Crystals that contain gallium: selection by minimum direct gap

For 11 crystals that contain gallium, the question is which one reaches a minimum direct gap of 1.31 eV within 0.10 eV. One candidate after another is calculated with LDA, using CP2K 2026.2.

Listed below is the mean atomic mass of each candidate, known before the search.

| candidate | mean atomic mass (u) |
|---|---|
| AlGa2BP4 (R3m) | 37.6 |
| GaHO2 (Pmn2_1) | 25.7 |
| AlGaB2N4 (P3m1) | 21.8 |
| Al3Ga2P5 (C2) | 37.5 |
| Ga2BP3 (P3m1) | 40.5 |
| GaB2PN2 (P3m1) | 25.1 |
| GaIn2AsP2 (P3m1) | 72.7 |
| GaBAsP (R3m) | 46.6 |
| GaB3As2N2 (Imm2) | 35.0 |
| Ga3InSe3S (P3m1) | 74.1 |
| Ga4TeSeS2 (P3m1) | 68.7 |

Previous results show a trend within crystals that contain gallium: a higher mean atomic mass mostly goes with a smaller minimum direct gap. The search uses this to choose. For the first candidate, GaB2PN2, the minimum direct gap comes out as 1.43 eV. Since the result exceeds the target, the next candidate is GaHO2, with a higher mean atomic mass of 25.7 u. Its result is 3.61 eV. Contrary to the rule of thumb, GaHO2 gives a value further from the target, which shows that the mean atomic mass is not the only factor. Further candidates are calculated. Since the result exceeds the target, the next candidate is Ga4TeSeS2, with a higher mean atomic mass of 68.7 u. Its result is 0.28 eV. The value is below the target. Moving to a lower mean atomic mass, the search turns to GaBAsP (46.6 u), which gives 1.30 eV. The result matches the target of 1.31 eV within the tolerance, so this is the crystal that was looked for.